Among 14 crystals of three elements, the aim is to find a crystal with an effective hole mass of 1.42 mₑ, within 0.05 mₑ. The calculations use r2SCAN+rVV10 in VASP 6.6.1 and treat one candidate at a time. The crystal structures had been relaxed with r2SCAN before these calculations.

Values of the band gap for all candidates come from earlier calculations and are shown here.

| candidate | structure | band gap (eV) |
|---|---|---|
| Rb3LiO2 | Pn-3m | 1.36 |
| Yb4SeS3 | Pm-3m | 2.36 |
| GaB4N5 | R3m | 2.74 |
| LuAlO3 | P6_3/mmc | 4.12 |
| CaZrO3 | P4mm | 3.99 |
| TiSnS4 | I-4 | 1.28 |
| Zn3Te2Se | P3m1 | 1.13 |
| Hf2SnO6 | P-3m1 | 3.18 |
| Ga7As6P | R3m | 1.05 |
| ZnSiO3 | Imm2 | 3.22 |
| Si2GeN4 | Imma | 2.45 |
| CaTiN2 | P3m1 | 1.88 |
| ZrPbN2 | R-3m | 0.31 |
| YAl4N5 | I4/mmm | 1.15 |

Among crystals of three elements, a larger band gap has mostly gone with a larger effective hole mass in earlier results, and the search uses this as a guide. For the first candidate, Zn3Te2Se, the calculated effective hole mass is 0.29 mₑ. With the value too low, a candidate with a larger band gap follows. GaB4N5, whose band gap is 2.74 eV, gives 0.88 mₑ. This is too low, so a crystal with a larger band gap is next: ZnSiO3, whose band gap is 3.22 eV. It gives 1.05 mₑ. The result lies below the target. The next candidate therefore has a larger band gap: CaZrO3, at 3.99 eV, which gives 1.61 mₑ. The search stops without a match. Based on the values obtained so far, a suitable crystal would need a band gap from 3.22 eV to 3.99 eV, and no remaining candidate has one in that range. Of the crystals computed, CaZrO3 came nearest, with 1.61 mₑ.